Target volume per atom of ZnAl2FeNi2 (Pm): search over strain along [001] under uniaxial stress

Runs with PBE in VASP determine at which strain along [001] under uniaxial stress the volume per atom of ZnAl2FeNi2 (Pm) comes to 12.11 Å³, within 0.01 Å³. Calculations can be run at -1, 0, +1 and +2 % only.

Starting at +1 % gives 12.06 Å³. The value so far is too low. Since stretching a crystal usually gives it more volume, the next run uses +2 %, which gives 12.11 Å³. This meets the target within the tolerance. The search ends after two runs.